The search concerned 8 crystals that contain indium. A band gap of 1.782 eV, with a tolerance of 0.080 eV, was to be found, and the candidates were calculated one at a time at the PBE0 level with VASP. Prior to these calculations, the structures were relaxed with r2SCAN.

For all candidates, the mean atomic mass was known beforehand. The values are given below.

```
candidate             mean atomic mass (u)
Sc4InN5 (I4/m)                        36.5
ScInCu2O4 (P2/m)                      43.9
AlIn5As6 (Cm)                         87.6
ScInCd2O5 (P6_3/mmc)                  51.6
Y2Al3InN6 (C2/m)                      38.1
InB2PN2 (P3m1)                        32.6
In2CdS4 (Ama2)                        67.2
In3As2P (Imm2)                        87.5
```

In earlier results for crystals that contain indium, candidates with a higher mean atomic mass mostly showed a smaller band gap. The search is directed accordingly.

The calculations began with Y2Al3InN6, whose band gap came out as 3.247 eV. Since the last result was too high, a candidate with a higher mean atomic mass was taken. For In3As2P (87.5 u), 1.320 eV was obtained. The value falls short of the target. Accordingly, In2CdS4, whose mean atomic mass is lower at 67.2 u, was calculated next and yielded 2.773 eV. The search was ended without a match. From the results obtained so far and the rule by which the search was guided, the mean atomic mass of the wanted crystal is expected to lie between 67.2 u and 87.5 u, but none of the untried candidates falls in that interval. The closest result was obtained for In3As2P, with 1.320 eV.